**Matching a desired bulk modulus within crystals that contain silicon**

To find which of 10 crystals that contain silicon has a bulk modulus of 326.5 GPa within 6.0 GPa, calculations with GFN1-xTB in tblite 0.8.0 were carried out candidate by candidate. The candidates are listed below together with their volume per atom, as determined in earlier calculations.

```
candidate	volume per atom (Å³)
Si3Ge4Sn (P-43m)	24.075
HfSi4C5 (Cm)	12.172
ZrSi5N8 (R-3m)	9.485
Si5Ge5PbC (Cm)	21.938
Si3Ge5Sn4 (Cm)	26.122
Si7SnC8 (Pm)	11.502
SiGe (zinc blende)	23.138
SiSnC8 (Cm)	7.885
SiSn (P6_3/mmc)	27.232
Si10GeSn5 (P2)	24.367
```

Among crystals that contain silicon, a larger volume per atom has been found in earlier results to go mostly with a lower bulk modulus, and the choice of candidates was guided accordingly. A value of 76.3 GPa was obtained for the first candidate, SiGe. A crystal with a smaller volume per atom was needed after this low value, and SiSnC8, at 7.885 Å³, was calculated, giving 323.8 GPa. Since the result corresponds to the target of 326.5 GPa, this crystal was taken as the one sought.